A survey of films with (100) faces for a target ionisation energy

Which of 15 films with (100) faces attains an ionisation energy of 5.9 eV, within a tolerance of 0.1 eV? Candidates are calculated in turn, at the PBE level in GPAW.

The table below lists the band gap of each candidate, taken from calculations carried out previously.

| candidate | crystal structure | film | band gap (eV) |
|---|---|---|---|
| SiGe(100) | Pmma | 5.9 Å, H-capped | 1.567 |
| CaLaAlO4(100) | I4mm | 7.5 Å | 3.185 |
| Cs2C2SN2O(100) | – | 8 Å, O at the surface | 4.121 |
| RbAlF4(100) | P4/mbm | 7.8 Å | 5.858 |
| CuSbS2(100) | Pnma | 9.2 Å | 0.358 |
| Al2GaAs2P(100) | I-4m2 | 4.0 Å | 1.880 |
| TiSnPb2O6(100) | I4/m | 11.4 Å | 1.998 |
| Nb2O5(100) | C2/m | 19.4 Å | 1.463 |
| Ga5Sb2As3(100) | C2 | 18.8 Å | 0.685 |
| Al3AsP2(100) | I-4m2 | 9.9 Å | 0.901 |
| MgZnF4(100) | Cmmm | 10.1 Å | 4.115 |
| ZrTiO4(100) | P-42_1m | 9.5 Å | 2.941 |
| CoSbS(100) | Pmn2_1 | 3.6 Å | 0.244 |
| GeSnO4(100) | P-42_1m | 7.0 Å | 1.711 |
| HfWO4(100) | P2_1 | 5.0 Å | 0.323 |

The choice is guided by earlier results for films with (100) faces, in which the ionisation energy is mostly higher where the band gap is larger.

We begin with HfWO4(100), which gives 4.8 eV. This is too low, so a crystal with a larger band gap is taken next: SiGe(100), whose band gap is 1.567 eV. It gives 4.8 eV. Being too low, the result points towards a larger band gap. The choice falls on ZrTiO4(100) (2.941 eV), which gives 7.4 eV. On a linear estimate from the last two results, the target corresponds to a band gap of roughly 2.148 eV. The closest remaining candidate is TiSnPb2O6(100), at 1.998 eV, which yields 5.9 eV. This is the crystal that was looked for, and no further candidates need be examined.